We have 11 crystals that contain calcium, and we want the one whose maximum zone-centre phonon frequency without LO shift comes to 305.1 cm⁻¹, give or take 10.0 cm⁻¹. Each candidate gets its own PET-OMat-S calculation in UPET.

Earlier calculations give us the volume per atom of every candidate, as listed here:

```
candidate     structure  volume per atom (Å³)
Ca2ZnBi2           Ibam                  30.7
SrCaAsCl           Pmmm                  29.0
CaBi3        Cu3Au type                  31.2
CaGa2       cubic Laves                  21.3
Ca4Sb2O          I4/mmm                  26.0
Ca2SnPI3         P4/mmm                  34.5
Ca2SnPbO6          I4/m                  13.8
CaYMg4            P-6m2                  26.9
BaCaMg4Sb4         P2/m                  31.1
CaHfNi10         P6/mmm                  13.1
CaZrPd6B           P4mm                  16.1
```

To choose the next candidate, we lean on earlier results for crystals that contain calcium, which show that those with a larger volume per atom mostly have a lower maximum zone-centre phonon frequency without LO shift.

1. Starting with SrCaAsCl, the maximum zone-centre phonon frequency without LO shift is 221.4 cm⁻¹.
2. As the result falls short of the target, Ca4Sb2O, with a smaller volume per atom of 26.0 Å³, is calculated next and gives 324.3 cm⁻¹.
3. If we draw a straight line through the last two points, the target sits near a volume per atom of 26.6 Å³. The nearest remaining candidate is CaYMg4, at 26.9 Å³, which gives 306.1 cm⁻¹.

This is the crystal we were looking for, so the search ends here.